Picking one of the films that contain oxygen by its minimum direct gap

The task is to pick out, from 11 films that contain oxygen, a crystal whose minimum direct gap is 5.84 eV within 0.10 eV. Each candidate is calculated in turn with PBE+D3(BJ), using SIESTA.

From earlier calculations, the mean nearest-neighbour distance of each candidate is already known. Here they are:

| candidate | crystal structure | film | mean nearest-neighbour distance (Å) |
|---|---|---|---|
| GaInO3(0001) | R-3 | 9.4 Å | 2.0141 |
| RbAlO2(010) | Pna2_1 | 4.0 Å | 1.9737 |
| Ba2SO(11-20) | R-3m | 6.2 Å | 2.7168 |
| MgZnO2(10-10) | R-3m | 3.5 Å | 2.0084 |
| Li2O(110) | antifluorite | 8.2 Å | 1.9512 |
| KCaCO3F(11-20) | P-6m2 | 12.7 Å | 1.7815 |
| Ag2O(111) | Pn-3m | 11.1 Å | 2.0794 |
| MgSiO3(10-11) | R-3 | 8.0 Å | 1.7869 |
| Ba2LaSbO6(010) | C2/m | 9.1 Å | 2.1938 |
| Li2SO4(001) | P2_1/c | 8.0 Å | 1.6233 |
| ZnCdO2(11-20) | R3m | 6.7 Å | 1.9868 |

The choice was guided by earlier results for films that contain oxygen, where those with a larger mean nearest-neighbour distance mostly had a smaller minimum direct gap.

Starting with Ag2O(111), the result was 0.40 eV. Since the result is below the target, I moved to a smaller mean nearest-neighbour distance and took Li2SO4(001) (1.6233 Å), which gave 5.89 eV. Since that is close enough to 5.84 eV, this crystal is the one the search was meant to find, and the search ends after two runs.